Which of 16 crystals that contain yttrium has a minimum direct gap of 1.364 eV, within 0.200 eV? The minimum direct gap is calculated with r2SCAN+rVV10 in the unnamed code, one candidate at a time.

Earlier calculations give the following values of mean nearest-neighbour distance for the candidates.

| candidate | structure | mean nearest-neighbour distance (Å) |
|---|---|---|
| Y2ScGaN4 | R3m | 2.29 |
| YPO4 | I4_1/amd | 1.67 |
| YCuO2 | P6_3/mmc | 1.92 |
| YVO4 | I4_1/a | 1.82 |
| Y2Si2O7 | C2/m | 1.74 |
| Y3GaInN5 | R3m | 2.34 |
| YTaO4 | C2/c | 1.96 |
| YAlInN3 | P3m1 | 2.24 |
| Y2Zr2O7 | Fd-3m | 2.13 |
| YSc4GaN6 | Cmmm | 2.22 |
| KY2CuS4 | Cmcm | 2.57 |
| Y6AlN7 | C2/m | 2.32 |
| LaYNb2O8 | C2 | 1.96 |
| LiYS2 | I-42d | 2.51 |
| YTaPb2O6 | Amm2 | 2.04 |
| YSc2In2N5 | Imm2 | 2.28 |

The choice of candidates follows a trend seen in earlier results for crystals that contain yttrium, where a larger mean nearest-neighbour distance mostly goes with a smaller minimum direct gap.

The search starts with YTaPb2O6, which gives 3.495 eV. With the result too high, the search turns to a larger mean nearest-neighbour distance. Y3GaInN5, with 2.34 Å, gives 1.940 eV. Drawing a straight line through the two latest results gives a mean nearest-neighbour distance of roughly 2.45 Å. Among the candidates left, LiYS2 (2.51 Å) is closest and gives 3.454 eV. For LiYS2, the result departed from the target, in contrast to the expected trend. This shows that the mean nearest-neighbour distance alone does not decide the result. The search continues. Since the value exceeds the target, a crystal with a larger mean nearest-neighbour distance is chosen next. This is KY2CuS4, at 2.57 Å, which gives 1.242 eV. The result agrees with the target of 1.364 eV within the tolerance. The search ends with this crystal.